Which of the crystals that contain carbon came closest to the wanted volume per atom

In this example we had 11 crystals that contain carbon and wanted to find one with a volume per atom of 15.9 Å³, within 0.9 Å³. We calculated the volume per atom with PBE in VASP 6.6.1, one candidate at a time.

For every candidate, the mean atomic mass was known in advance. It is given in the table below.

```
candidate           mean atomic mass (u)
OsC3 (Cu3Au type)                  56.57
Ru2C (P4/mmm)                      71.38
Ti3C (Fm-3m)                       38.90
Cs4C (Pm-3m)                      108.73
CO2 (CdI2 type)                    14.67
SmGaC (P4/mmm)                     77.36
Ba3C2 (P4/mbm)                     87.20
Ti5C (F-43m)                       41.89
Ga3C (Fm-3m)                       55.29
SiGe2C2 (Cmmm)                     39.47
MnC2 (cubic Laves)                 26.32
```

From earlier results we knew that, for crystals that contain carbon, the volume per atom mostly rose with the mean atomic mass. So when we needed a larger volume per atom, we looked at candidates with a higher mean atomic mass. Our first calculation was for Ti3C, which gave 12.7 Å³. Since the value was too low, the next candidate needed a higher mean atomic mass. We took Ti5C (41.89 u), which gave 15.9 Å³. This crystal met the target of 15.9 Å³ within the tolerance, so we stopped.